The task is to find the biaxial strain in the (0001) plane at which GeBi2Sb2Te7 (P-3m1) has an in-plane stress of -0.47 GPa, to within 0.07 GPa. Calculations with rev-vdW-DF2, performed in Quantum ESPRESSO, provide the answer. The setup permits calculations at -1, -0.5, +0.5 and +1 %, and no other values can be chosen.

A first calculation is made at +0.5 %. The result is 0.34 GPa. It is known that more stretching needs more tensile stress. With the present value too high, the search therefore continues with -0.5 %, and the result is -0.34 GPa.

Since the previous step did not go far enough, the search continues at -1 %, with the result -0.70 GPa. The results for the neighbouring settings -1 % and -0.5 % enclose the target of -0.47 GPa, but both miss the tolerance. Of the two, -0.5 % is closer, at -0.34 GPa. A linear fit between them suggests that the target would be met at about -0.68 %.